This section shows how the pressure needed for a lattice parameter a of 3.750 Å in La2AlFeO6 (P4/mmm) can be found by calculation. We accept a deviation of 0.003 Å and use PBE in VASP. The available settings are limited to 0, 3, 6 and 12 GPa, and the answer must be sought among these.

The first run, at 0 GPa, gives 3.818 Å.
Our result is too high, and we use what is known to decide the next step. As pressure usually shortens the lattice parameters, the appropriate setting is 3 GPa. With it we obtain 3.799 Å.
Assuming a straight line through the two most recent points, we expect the target at about 10.7 GPa. The run at 12 GPa, the nearest available setting, gives 3.750 Å.
With this result the target is met within the tolerance. In total the search required three runs.